Which of 13 crystals that contain oxygen has a transverse speed of sound of 3.56 km/s, within 0.08 km/s, is examined here with SevenNet-l3i5 in SevenNet, the transverse speed of sound being calculated for one candidate at a time.

Known values of the mean atomic mass for the candidates are collected in the following table.

| candidate | structure | mean atomic mass (u) |
|---|---|---|
| Na2TaNbO6 | P4/mmm | 41.58 |
| Hf2SiSnO8 | Immm | 52.65 |
| Ba3CdFe2O6 | C2/m | 61.01 |
| W2SiGeO8 | Cmm2 | 49.70 |
| LaTaTe2O2 | R-3m | 101.18 |
| SnSiO4 | P2 | 35.13 |
| Ba2ScHfO6 | Fm-3m | 59.41 |
| LuTa2AlO8 | P2 | 57.65 |
| Sr2CaSn3O9 | P4/mmm | 47.70 |
| ScGaO3 | P6_3cm | 32.54 |
| LaYTa2O8 | P2 | 59.81 |
| Mg3AlInO6 | R3m | 28.25 |
| TiSnPb2O6 | Amm2 | 67.70 |

The choice of candidates was guided by earlier results for crystals that contain oxygen, according to which those with a higher mean atomic mass mostly show a lower transverse speed of sound.

The search is begun with TiSnPb2O6, giving 1.95 km/s. This result is too low, so a crystal with a lower mean atomic mass is taken next: Mg3AlInO6, with a mean atomic mass of 28.25 u. It gives 3.69 km/s. A straight line through the last two results places the target at a mean atomic mass of about 31.20 u. Of the remaining candidates, ScGaO3 comes nearest (32.54 u) and gives 4.01 km/s. The value for ScGaO3 does not follow the rule of thumb and lies further from the target. Other factors besides the mean atomic mass must therefore play a role, and the search goes on. To lower the result, a crystal with a higher mean atomic mass is selected: Na2TaNbO6 (41.58 u). Its calculation yields 4.27 km/s. Against the expected trend, Na2TaNbO6 gives a value further from the target. Evidently the mean atomic mass is not the sole factor, and further candidates are examined. To lower the result, a crystal with a higher mean atomic mass is selected: LuTa2AlO8 (57.65 u). Its calculation yields 2.83 km/s. Linear estimation based on the previous two results points to a mean atomic mass of about 49.50 u. Accordingly, W2SiGeO8, with 49.70 u, is calculated next, giving 3.60 km/s. With 3.60 km/s, W2SiGeO8 meets the target, after six runs in total.